Exercise: choosing from crystals that contain cadmium by effective hole mass

Using r2SCAN in VASP 6.6.1, we calculated the effective hole mass of one candidate at a time, looking among 12 crystals that contain cadmium for a value of 0.29 mₑ within 0.01 mₑ.

Each candidate's band gap had been calculated earlier. The values were as follows.

| candidate | band gap (eV) |
|---|---|
| MgZnCd2S4 (Cm) | 2.2 |
| Cd6SeS5 (Cm) | 1.5 |
| Cd3Se2S (Cm) | 1.2 |
| MgZn4CdTe6 (Cm) | 1.6 |
| Ba2CdGe2O7 (P-42_1m) | 3.5 |
| Cd4TeSe2S (P-42m) | 0.9 |
| Zn3Cd2HgS6 (P3m1) | 1.3 |
| Zn3CdHg2S6 (P1) | 1.3 |
| Cd4P6ICl (C2) | 1.5 |
| MgCd3Te4 (Amm2) | 1.5 |
| Cd4TeS3 (P-43m) | 1.1 |
| AlCdCuHgSe4 (I-4) | 0.4 |

For crystals that contain cadmium, earlier results indicated that a larger band gap mostly went with a larger effective hole mass. We used this to choose among the candidates.

For the first candidate, MgZn4CdTe6, the calculation gave 0.34 mₑ. The last value exceeded the target, so Cd4P6ICl, with its smaller band gap of 1.5 eV, was calculated next, giving 0.53 mₑ. For Cd4P6ICl, the result went the wrong way despite the rule of thumb. Clearly band gap was not all that mattered, and the search continued. Being too high, the result led to the choice of Zn3Cd2HgS6, a crystal with a smaller band gap of 1.3 eV, which yielded 0.48 mₑ. Drawing a straight line through the last two results, we estimated that the target lay at a band gap of about 0.5 eV. The closest remaining candidate was AlCdCuHgSe4 (0.4 eV), which gave 0.21 mₑ. A straight line through the last two results put the target at a band gap of about 0.7 eV. Of the remaining candidates, Cd4TeSe2S came nearest, at 0.9 eV, and gave 0.25 mₑ. The value lay below the target, so the search moved to a larger band gap. For Cd4TeS3, with 1.1 eV, the calculation gave 0.29 mₑ. The value was close enough to 0.29 mₑ, and the search stopped with this crystal.